**Protocol: the pressure needed for a target lattice parameter a of LiO (P6_3/mmc)**

Aim: the pressure that brings the lattice parameter a of LiO (P6_3/mmc) to 3.0201 Å, within 0.0030 Å. Method: PET-MAD-S 1.6+D3(BJ) in UPET. The set of settings I can compute is fixed to 0, 1.5, 3, 4.5 and 6 GPa, and no other setting can be checked.

At 0 GPa, the first calculation yields 3.0806 Å. So far the value is too high. It is known that pressure usually shortens the lattice parameters. I therefore choose 3 GPa as the next setting and obtain 3.0488 Å. From a straight line through the last two results, I expect the target near 5.7 GPa. At 6 GPa, the nearest setting I can use, the result is 3.0210 Å. That meets the target of 3.0201 Å within the tolerance, and the search ends after three runs.

All runs described so far are summarized below in the order in which I carried them out.

| pressure (GPa) | a (Å) |
|---|---|
| 0 | 3.0806 |
| 3 | 3.0488 |
| 6 | 3.0210 |